At what pressure would the density of LaNbSe4 (P-4m2) reach 5.850 g/cm³, within 0.020 g/cm³? Calculations with PET-MAD-S 1.6 in UPET were used to find out. Only a fixed set of settings was available for the simulations: 0, 1.5, 3 and 4.5 GPa.

Starting at 3 GPa, the calculation returned 6.085 g/cm³. With the current value too high, the search drew on a basic fact: pressure raises the density. Following it, the next run was made at 0 GPa and gave 5.838 g/cm³. That was close enough to 5.850 g/cm³, and the search ended after two runs.